### Setting strain along [0001] under uniaxial stress to reach a chosen electronic permittivity in TeSeO6 (R-3)

At which strain along [0001] under uniaxial stress does the electronic permittivity of TeSeO6 (R-3) reach 5.51, within 0.01? This is determined here through r2SCAN calculations in the unnamed code. The runs were restricted to -1.2, 0, +1.2 and +2.4 %, and no other settings can be evaluated.

The search begins at 0 %, which gives 5.36.

This is too low. As a single run does not show which direction to take, a second run is made at −1.2 %. It gives 5.31.

The change moved away from the target. The next run is therefore made on the opposite side, at +2.4 %, and yields 5.51.

The value is sufficiently close to the target of 5.51, and the search is complete after three runs.